## Search among crystals of space group Pmm2 for a given longitudinal speed of sound

Which of the 14 crystals of space group Pmm2 has a longitudinal speed of sound of 5.850 km/s, within 0.100 km/s, is found by calculating candidates in turn with PET-OMat-S in UPET 0.3.1.

Earlier calculations give the mean nearest-neighbour distance for each candidate, as listed below.

```
candidate    mean nearest-neighbour distance (Å)
Ga3InSbP3                                  2.458
CuRu3                                      2.613
AlGaIn2As3P                                2.503
Co3Ag3Sn2                                  2.665
NbPtIrMo5                                  2.568
Ti3Al3Ru2                                  2.620
Co4Cu5Pt3                                  2.531
Cu5AgSn2                                   2.667
MnNi4PdPt2                                 2.594
FeCoNi                                     2.474
Zr3HfC2N2                                  2.296
NaScBi2As2                                 2.897
Ag12Sn3Sb                                  2.979
Fe2Ni4PdPt                                 2.538
```

In earlier results for crystals of space group Pmm2, the mean nearest-neighbour distance and the longitudinal speed of sound mostly move in opposite directions: a larger mean nearest-neighbour distance, a lower longitudinal speed of sound. This trend guides the search among the candidates.

For NaScBi2As2, the first candidate, the calculated longitudinal speed of sound is 2.809 km/s.

Too low. Next is a crystal with a smaller mean nearest-neighbour distance, namely Ga3InSbP3 (2.458 Å), which gives 4.758 km/s.

The last result is too low, so the next candidate has a smaller mean nearest-neighbour distance: Zr3HfC2N2, with 2.296 Å. It gives 7.240 km/s.

The search ends without a match. From the results so far and the rule that guided the search, the wanted crystal should have a mean nearest-neighbour distance between 2.296 Å and 2.458 Å, but none of the untried candidates falls in that interval. The closest result was that of Ga3InSbP3, at 4.758 km/s.